## Search over biaxial strain in the (0001) plane for a wanted minimum direct gap of WMoSe2S2 (P-6m2)

The question was at which biaxial strain in the (0001) plane the minimum direct gap of WMoSe2S2 (P-6m2) reaches 0.920 eV, within 0.030 eV. It was answered by calculations with PBE+D3(BJ) in VASP 6.6.1. The answer has to be looked for among -3, -1.5, 0 and +1.5 %, since runs are possible at these settings only.

The search was started at +1.5 %, where 0.515 eV was obtained. Since the first run already used an extreme setting and its value came out too low, the search could only continue in one direction. The next run was made at 0 %, which gave 0.696 eV.

A straight line through the last two runs reaches the target at about −1.9 %. The nearest available setting, −1.5 %, was run next and gave 0.900 eV. The target of 0.920 eV is met within the tolerance, so no further runs were needed.